We look for the strain along [111] under uniaxial stress at which the volume per atom of PbO2 (Pa-3) reaches 12.69 Å³ within 0.01 Å³, and answer this with LDA calculations in VASP. Calculations are possible at 0, +1, +2 and +3 % and at no intermediate or further settings.

At 0 %, the first run yields 12.63 Å³. The value so far is too low. Since stretching a crystal usually gives it more volume, the next run moves to +1 %, which gives 12.68 Å³. This lies within the tolerance of the target, so the search ends.